Using PBE in VASP 6.6.1, I searched for the biaxial strain in the (001) plane that brings the Fermi velocity of TaW2 (Fmmm) to 7.222 ×10⁵ m/s, within 0.030 ×10⁵ m/s. The settings are limited to -0.75, 0, +0.75 and +1.5 %, so any run has to use one of them.

I started at 0 %, which gave 7.441 ×10⁵ m/s.

The result lies above the target, but one run says nothing about the direction, so I added a run at -0.75 %. That gave 7.553 ×10⁵ m/s.

The last two runs put the target at about +1.47 % on a straight line. At +1.5 %, the nearest available setting, I got 7.160 ×10⁵ m/s.

The runs at 0 % and +1.5 % bracket the target. I tried +0.75 %, in between, and got 7.291 ×10⁵ m/s.

This search ended without a match. +0.75 % and +1.5 % are next to each other among the available settings, and their results enclose 7.222 ×10⁵ m/s, yet both fall outside the tolerance. I record +1.5 % as the closest, with 7.160 ×10⁵ m/s. Interpolating linearly between them puts the target at about +1.15 %.